### Finding the pressure at which FeC5O5 (C2/c) reaches a target minimum direct gap

This section determines which pressure brings the minimum direct gap of FeC5O5 (C2/c) to 3.82 eV within 0.01 eV, using r2SCAN+D3(BJ) in the unnamed plane-wave code. Calculations are available only at 0, 0.5, 1 and 1.5 GPa.

The initial run is made at 0 GPa and gives 3.91 eV. A value that is too high at the extreme setting of the range leaves only one direction open. The search continued with 0.5 GPa and obtained 3.87 eV. A straight line through the last two runs reaches the target at about 1.13 GPa. The nearest available setting is 1 GPa, which gives 3.84 eV. A straight line through the previous two results crosses the target at about 1.33 GPa. Taking the nearest available setting, 1.5 GPa, yields 3.82 eV. This meets the target 3.82 eV within the tolerance, and no further run is needed.